The biaxial strain in the (10-10) plane that gives Y5Pb3 (P6_3/mcm) a chosen volume per atom

At which biaxial strain in the (10-10) plane does the volume per atom of Y5Pb3 (P6_3/mcm) reach 29.67 Å³? A deviation of 0.06 Å³ is allowed. The runs use PET-OMAD-S in UPET 0.3.1. The settings at which a calculation may be performed are restricted to 0, +1, +2 and +3 %.

The first run is at 0 %. It gives 28.40 Å³. So far the result was too low. It is known that stretching a crystal usually gives it more volume. That pointed to +1 % as the next setting. The run gave 28.81 Å³. A linear estimate puts the target near +3.1 %. The nearest setting available is +3 %. There the result is 29.64 Å³. The value is close enough to the target. No further runs are needed.